**Controlling the transverse strain of InCu7O4 (C2/m) with the strain along [001] under uniaxial stress**

For InCu7O4 (C2/m), we look for the strain along [001] under uniaxial stress that brings the transverse strain to 0.513 %, allowing a tolerance of 0.050 %. Each run is a PBE calculation in the unnamed code. Keep in mind that runs are possible at -1, -0.5, +0.5 and +1 % and at no other settings.

We begin at -0.5 %, which gives 0.243 %. The result is too low. Physics helps with the next choice here: a crystal that is stretched in one direction usually shrinks across it. Following this, we move to -1 %, which gives 0.482 %. This value is close enough to the target, so the search is finished.